## Selecting from films with (11-20) faces a crystal with a required surface energy

The target is a surface energy of 2.0 J/m², within 0.1 J/m², among 14 films with (11-20) faces. Calculations with PBE in VASP 6.6.1 were done for one candidate at a time.

The mean nearest-neighbour distance of each candidate is already known from earlier calculations and is listed in the table below.

| candidate | crystal structure | film | mean nearest-neighbour distance (Å) |
|---|---|---|---|
| TiWN(11-20) | P3m1 | 7.5 Å | 2.039 |
| GaAl3N4(11-20) | P3m1 | 6.3 Å | 1.840 |
| MgZn2CdO4(11-20) | P3m1 | 6.7 Å | 1.960 |
| Ga3AlN4(11-20) | P3m1 | 8.0 Å | 1.892 |
| AlGaSbAs(11-20) | R3m | 6.3 Å | 2.530 |
| TiTaSi2(11-20) | R-3m | 7.2 Å | 2.513 |
| In5Sb2As2P(11-20) | R3m | 8.9 Å | 2.690 |
| Hg2TeSe(11-20) | P3m1 | 6.9 Å | 2.702 |
| Zr2Rh2BiSb(11-20) | R3m | 4.5 Å | 2.568 |
| CsNaCl2(11-20) | R-3m | 4.4 Å | 2.848 |
| AgSbTeSe(11-20) | P3m1 | 6.4 Å | 2.677 |
| MgHg4S5(11-20) | R3m | 4.2 Å | 2.464 |
| LaYO3(11-20) | P3m1 | 7.6 Å | 2.224 |
| TaC(11-20) | P6_3mc | 5.1 Å | 2.034 |

The choice of candidates was guided by earlier results for films with (11-20) faces, in which a larger mean nearest-neighbour distance is mostly accompanied by a lower surface energy.

1. The calculation for MgZn2CdO4(11-20), the first candidate, gives 0.8 J/m².
2. Since the result is too low, I moved to GaAl3N4(11-20), whose mean nearest-neighbour distance is smaller at 1.840 Å, and this gives 2.0 J/m².

This is within the tolerance, so this crystal is the one that was being looked for.